Tuning the minimum direct gap of GaAs (zinc blende) by thickness of a film with (110) faces

To pin down the thickness of a film with (110) faces at which GaAs (zinc blende) had a minimum direct gap of 1.20 eV, within 0.04 eV, a series of r2SCAN runs was made in VASP 6.6.1. Only a fixed set of settings was available for the simulations: 4, 10, 16 and 22 Å.

The search began at 16 Å, which gave 1.29 eV.
The value was above the target, but one run gave no direction, so the next was made at 4 Å, giving 2.11 eV.
Since the last step had gone the wrong way, a run at 22 Å, on the opposite side, followed. It gave 1.20 eV.
That was close enough to 1.20 eV, and the search ended after three runs.

The following table gathers the runs described so far, from first to last.

| thickness (Å) | minimum direct gap (eV) |
|---|---|
| 16 | 1.29 |
| 4 | 2.11 |
| 22 | 1.20 |